The search for a specified effective hole mass among crystals of three elements

Among 11 crystals of three elements, we seek one with an effective hole mass of 2.673 mₑ (within 0.060 mₑ). Candidates are calculated singly, with GLLB-SC in GPAW, until one meets this. The calculations use structures that had previously been relaxed with r2SCAN+rVV10. Previous calculations provide the band gap of each candidate, and the table below gathers them together.

| candidate | structure | band gap (eV) |
|---|---|---|
| Ge7SnSe8 | Cm | 1.486 |
| Ge4Se3S | Pm | 1.629 |
| Ga5BN6 | P-62m | 3.409 |
| Sn8Te5S3 | Cm | 0.950 |
| Ga2BN3 | Amm2 | 4.161 |
| Hg2MoO4 | C2/c | 2.583 |
| W4TeS7 | R3m | 1.648 |
| Ge2TeSe | P2_1/m | 0.961 |
| Ge2SeS | P2_1/c | 1.671 |
| Mo4Te5Se3 | Cm | 0.978 |
| IrTe6Br3 | R-3c | 1.692 |

For crystals of three elements, previous results indicate that the effective hole mass is mostly larger where the band gap is larger. The search makes use of this when choosing the next crystal. The search begins with Ge2SeS, for which the calculation gives 1.074 mₑ. Since the value falls short of the target, the next candidate should have a larger band gap. This is Ga2BN3, at 4.161 eV, which yields 2.662 mₑ. The result fits the target, so this is the crystal in question. In all, two runs were made.